Picking out one of the crystals that contain barium by its refractive index

Using PBEsol in VASP, we calculate the refractive index of 12 crystals that contain barium one at a time until one reaches 2.165, within 0.020.

We already know the band gap of each candidate from previous calculations. The values are as follows.

| candidate | band gap (eV) |
|---|---|
| Ba3PbSe4 (Pm-3m) | 1.544 |
| BaSrZnWO6 (F-43m) | 2.891 |
| BaAgTeF (P4/nmm) | 1.569 |
| Ba2LaNbO6 (C2/m) | 3.117 |
| BaSrTe2 (R-3m) | 1.456 |
| BaW2PbO8 (I-4) | 3.601 |
| Ba2LaTaO6 (Fm-3m) | 3.450 |
| BaLi2Ta2O7 (I4/mmm) | 2.150 |
| BaSrHfTiO6 (F-43m) | 2.435 |
| BaO (rock salt) | 1.858 |
| BaNaRePbO6 (F-43m) | 1.830 |
| BaSr2Ti3O9 (P4/mmm) | 1.792 |

The choice follows a trend seen in earlier results for crystals that contain barium. Those with a larger band gap mostly have a lower refractive index.

Our first choice, BaSrTe2, yields 2.508.

Too high. A larger band gap should help, so we try BaSrHfTiO6 (2.435 eV) and get 2.323.

Joining the last two results with a straight line, we expect the target near a band gap of 3.271 eV. The nearest candidate left is Ba2LaNbO6, with 3.117 eV. It yields 2.220.

We fit a straight line to the last two results and read off a band gap of about 3.481 eV. Next is Ba2LaTaO6, whose band gap of 3.450 eV is closest. It gives 2.171.

The result lies within the tolerance of the target, which makes this the crystal we seek.